We look for the biaxial strain in the (001) plane that gives YCrO3 (Pnma) a density of 5.56 g/cm³, to within 0.01 g/cm³. Each run is a MACE-MPA-0 calculation in MACE 0.3.16. The choice of settings is fixed. Calculations can be done at -1.5, -1, -0.5 and 0 %, and at no other values.

First try: 0 %. This gives 5.47 g/cm³. Here the result is too low. It is known that stretching a crystal usually lowers its density. Following this, we try -0.5 %. It yields 5.50 g/cm³.

A straight line through the last two runs reaches the target near -1.50 %. The closest available setting is -1.5 %. It gives 5.56 g/cm³. This is within the tolerance. The search ends.